Which of 9 films with (11-20) faces that contain oxygen has an electron affinity of 5.59 eV, within 0.10 eV? We calculate the electron affinity for one candidate at a time with PBEsol+D3 in SIESTA 5.4.2. The crystal structures come from a prior relaxation with PBEsol.

Earlier calculations provide the following values of the band gap for the candidates.

```
candidate         crystal structure                     film  band gap (eV)
La2SO2(11-20)                 P-3m1                    8.0 Å           2.47
AlInO3(11-20)                   R3c                    7.7 Å           1.79
Al2O3(11-20)                   R-3c                    4.8 Å           2.91
KBrO3(11-20)                      –   12 Å, O at the surface           3.88
K2SeBr2O5(11-20)                  –  12 Å, Se at the surface           2.31
ZnGeO3(11-20)                   R3c                    7.5 Å           1.20
LaGaO3(11-20)                  R-3c                    8.3 Å           2.73
GaBiO3(11-20)                   R3c                   11.0 Å           2.34
K2SBr2O5(11-20)                   –   12 Å, S at the surface           3.04
```

The search draws on earlier results for films with (11-20) faces that contain oxygen, which show that a larger band gap mostly comes with a smaller electron affinity.

1. The first candidate is K2SBr2O5(11-20), with an electron affinity of 3.12 eV.
2. Too low, so we turn to ZnGeO3(11-20), whose band gap of 1.20 eV is smaller. It gives 5.66 eV.

ZnGeO3(11-20) meets the target with 5.66 eV, after two runs.